**The biaxial strain in the (001) plane at which Ga5InN6 (Cm) reaches a set minimum direct gap**

This section looks for the biaxial strain in the (001) plane that gives Ga5InN6 (Cm) a minimum direct gap of 2.306 eV, within 0.010 eV. All runs use HSE06@PBE in GPAW 26.7.0. Before these calculations, all structures were relaxed with PBE. Calculations are available only at -2, -1, 0, +1 and +2 %.

At 0 %, the first run gives 2.213 eV.
This is below the target. A second point is needed to see the trend. At +1 % the value is 2.148 eV.
The last two runs define a straight line. It meets the target at about -1.4 %. The next run is at -1 %, the nearest available setting, and gives 2.265 eV.
A linear estimate gives about -1.7 %. The run is made at -2 %, as close as the settings allow. The result is 2.309 eV.
The result matches the target of 2.306 eV within the tolerance. No further run is needed.